Al2InSb3 (P3m1): mean nearest-neighbour distance as controlled by strain along [0001] under uniaxial stress

The aim is to find the strain along [0001] under uniaxial stress at which Al2InSb3 (P3m1) has a mean nearest-neighbour distance of 2.7129 Å (tolerance 0.0008 Å). Calculations were run with PBE+D3 in CP2K. The available settings are limited to -0.5, 0, +0.5 and +1 %.

The search begins at 0 %, which yields 2.7079 Å. The current value is too low, and stretching a crystal usually moves its atoms apart. The search therefore continued with +0.5 %, which produced 2.7130 Å. The result falls within the tolerance, which completes the search. Between the runs, an interpolated estimate for exactly 2.7129 Å is +0.490 %.